Which share of Sc replaced by Pb gives ScS (rock salt) a volume per atom of 25.82 Å³, within 0.40 Å³? Runs with PBEsol in VASP are used to find it. Runs are available only at 0, 25, 50, 75 and 100 %.

The search starts at 25 %. The result is 19.37 Å³.

This is below the target. A second run at 0 % is needed to see the trend. It gives 17.10 Å³.

A straight line through the last two results meets the target near 96 %. The run at 100 % gives 25.72 Å³.

The search finished after three runs. The last result is within the tolerance.